# Searching crystals of three elements for a target volume per atom

The goal is a volume per atom of 18.350 Å³, within 0.700 Å³, among 12 crystals of three elements. Each candidate is calculated in turn, using PBEsol in VASP.

Known values of mean atomic mass for all candidates:

| candidate | structure | mean atomic mass (u) |
|---|---|---|
| ZrTeS5 | Amm2 | 54 |
| NaVS2 | R3m | 35 |
| Ga2TeSe2 | I4_1md | 85 |
| Ti4FeS8 | F-43m | 39 |
| ScAgO3 | cubic perovskite | 40 |
| ZrCr3B2 | P6/mmm | 45 |
| Hg3SeS2 | P3m1 | 124 |
| Zr5ZnPb3 | P6_3/mcm | 127 |
| FeCoPt | I4mm | 103 |
| Cs3RbF4 | Pm-3m | 70 |
| CuSn8Sb | C222 | 113 |
| GeSnPb6 | Amm2 | 179 |

For crystals of three elements, earlier results mostly pair a higher mean atomic mass with a larger volume per atom. Candidates are picked with this in mind.

1. Starting from CuSn8Sb, the calculated volume per atom is 25.875 Å³.
2. Above target, so we choose a lower mean atomic mass. Cs3RbF4 (70 u) gives 25.489 Å³.
3. Too high. Moving to a lower mean atomic mass, we try NaVS2 (35 u) and get 17.655 Å³.

With this result, the crystal that was looked for is found after three runs.